The lattice parameter a of KCl (rock salt) should come to 5.82 Å, within 0.03 Å. The question is which pressure achieves this, and MACE-MPA-0 calculations in MACE settle it. The calculations could be run only at 0, 2, 4 and 8 GPa.

A first run at 0 GPa returns 6.40 Å. The result is too high. Basic physics says that pressure usually shortens the lattice parameters. This makes 2 GPa the sensible next setting. It returns 6.18 Å. By a linear estimate, the target lies near 5.3 GPa. The next run uses the closest setting, 4 GPa. It returns 6.03 Å. The last two runs define a straight line. It hits the target at roughly 6.8 GPa. At 8 GPa, the nearest setting, the value is 5.84 Å. This result is close enough to the target of 5.82 Å. The search is over after four runs.

Here are all the runs, in the order they were carried out.

| pressure (GPa) | a (Å) |
|---|---|
| 0 | 6.40 |
| 2 | 6.18 |
| 4 | 6.03 |
| 8 | 5.84 |